**Matching a wanted band gap among crystals that contain tin**

Among 13 crystals that contain tin, we look for one whose band gap is 2.307 eV, give or take 0.100 eV, using PBE0 in PySCF to calculate one candidate after another. The atomic positions and cell shapes were taken from PBEsol relaxations done beforehand.

The mean atomic mass of every candidate is already known and listed below.

\begin{tabular}{lrr}
\hline
candidate & structure & mean atomic mass (u) \\
\hline
Ge5Sn3 & P3m1 & 89.91 \\
Sn2Pb2Te3Se & C2/m & 139.20 \\
SnPbSe2 & P4/mmm & 120.96 \\
Si3Sn5 & P-43m & 84.73 \\
HfSnO4 & Cmmm & 60.20 \\
Cd2Sn2SeS3 & Cm & 79.67 \\
Si2Sn & P3m1 & 58.29 \\
RbKSn2O3 & R-3m & 58.57 \\
SnTeO4 & Cmmm & 51.72 \\
Ge3SnTe4 & Cmmm & 105.88 \\
Rb2Sn2O3 & R-3m & 65.19 \\
SnPb3S4 & P4/mmm & 108.57 \\
CdHgSnTe4 & I-4 & 134.59 \\
\hline
\end{tabular}

Among crystals that contain tin, a higher mean atomic mass has mostly gone with a smaller band gap in earlier results, and the search uses this to pick candidates.

First up is CdHgSnTe4, which gives 1.472 eV.

The value falls short, which calls for a lower mean atomic mass. Next comes SnPb3S4, with 108.57 u, and it yields 0.476 eV.

Against the rule of thumb, SnPb3S4 takes us further from the target. The mean atomic mass is evidently not the only thing that counts, and the search continues. Since the result is too low, the search turns to Rb2Sn2O3, whose mean atomic mass is lower at 65.19 u. Its result is 2.317 eV.

This is the crystal the search was looking for, found after three runs.